This report tracks a search for the share of Mo replaced by Ta that brings the density of states near the Fermi level of Nb2WMo2 (Fmm2) to 0.712 states/eV per atom within 0.020 states/eV per atom, using PBE in VASP 6.6.1. Calculations can be run at 0, 25, 50, 75 and 100 % and at no other settings.

We start at 75 % and obtain 0.950 states/eV per atom. The value is too high, but a single run cannot tell which way to move. At 50 % we get 0.792 states/eV per atom.

Still short of the target after a step in the right direction. The next run, at 0 %, gives 0.645 states/eV per atom. By a straight line through the last two points, the target lies near 23 %. At 25 %, the closest available, the result is 0.709 states/eV per atom. This is within tolerance of the target, so the search ends.

All runs described above, in the order made:

```
share replaced (%)  DOS within 0.4 eV of the Fermi level (states/eV per atom)
75                                                                      0.950
50                                                                      0.792
0                                                                       0.645
25                                                                      0.709
```